Runs with N12 in VASP are used to find the pressure at which H4SeCN2 (P2_12_12) reaches a band gap of 2.934 eV. A deviation of up to 0.030 eV is accepted. Structure relaxation was done separately, with HSE06+D3. We can run at 0, 1, 2 and 3 GPa. No other settings are possible.

The search begins with a run at 1 GPa, which gives 2.639 eV. The value is below the target. The direction is not yet known, so a second run follows at 0 GPa. It gives 2.930 eV. This is within the tolerance of the target, 2.934 eV. The search ends here, after two runs.